Which of the crystals that contain boron comes closest to the wanted mean nearest-neighbour distance

Which of 15 crystals that contain boron has a mean nearest-neighbour distance of 1.698 Å, within 0.020 Å? To find out, we calculate the mean nearest-neighbour distance for one candidate after another with r2SCAN in VASP.

The following table lists the mean atomic mass of all candidates, which is already available.

```json
[
  {"candidate": "NbB2", "structure": "R-3m", "mean atomic mass (u)": 38.2},
  {"candidate": "BaAlBO3F2", "structure": "P-62c", "mean atomic mass (u)": 32.6},
  {"candidate": "BSb", "structure": "R-3m", "mean atomic mass (u)": 66.3},
  {"candidate": "Ga3BP2N2", "structure": "P-4m2", "mean atomic mass (u)": 38.7},
  {"candidate": "YAl3B2N6", "structure": "Cm", "mean atomic mass (u)": 23.0},
  {"candidate": "MgB2C2", "structure": "P-3m1", "mean atomic mass (u)": 14.0},
  {"candidate": "MnW3B8", "structure": "Pm", "mean atomic mass (u)": 57.7},
  {"candidate": "B4SbP3", "structure": "Amm2", "mean atomic mass (u)": 32.2},
  {"candidate": "AlInB2N4", "structure": "Pm", "mean atomic mass (u)": 27.4},
  {"candidate": "B5As4N", "structure": "R3m", "mean atomic mass (u)": 36.8},
  {"candidate": "Sc3SnB", "structure": "Pm-3m", "mean atomic mass (u)": 52.9},
  {"candidate": "Cr2AlB2", "structure": "Cmmm", "mean atomic mass (u)": 30.5},
  {"candidate": "MoB2", "structure": "P6/mmm", "mean atomic mass (u)": 39.2},
  {"candidate": "CrBO3", "structure": "R-3c", "mean atomic mass (u)": 22.2},
  {"candidate": "SrAl2B2O7", "structure": "R32", "mean atomic mass (u)": 22.9}
]
```

For crystals that contain boron, earlier results suggest that the mean atomic mass and the mean nearest-neighbour distance mostly rise together, so those with a higher mean atomic mass tend to have a larger mean nearest-neighbour distance. This guides the choice. A first calculation for MnW3B8 gives a mean nearest-neighbour distance of 1.909 Å. The target lies below this value. The next crystal should have a lower mean atomic mass, and MoB2, at 39.2 u, is chosen. Its result is 1.965 Å. The value for MoB2 moved against the expected direction, so the mean atomic mass is not all that counts here. We proceed with the remaining candidates. Because the result is too high, we choose YAl3B2N6 next, whose mean atomic mass of 23.0 u is lower. Its value is 1.688 Å. This crystal meets the tolerance, and the search closes after three runs.